Calculations with HSE06@PBE in GPAW 26.7.0 are used to find out at which biaxial strain in the (001) plane the band gap of ZrHfO4 (P-4m2) equals 6.420 eV, to within 0.020 eV. The calculations start from structures that were relaxed earlier with PBE. Only the settings -1.6, -0.8, 0, +0.8 and +1.6 % can be computed.

The first run, at +0.8 %, gives 6.126 eV. The value so far is too low, but one run gives no direction. A second run at 0 % gives 6.273 eV. The last two results define a straight line that reaches the target at about -0.80 %. Since the closest setting available is -0.8 %, the next run uses it and gives 6.340 eV. From the last two runs, a linear estimate puts the target at about -1.76 %. The run is made at -1.6 %, the nearest available setting, and gives 6.408 eV. The search is complete after four runs, because this value is within the tolerance.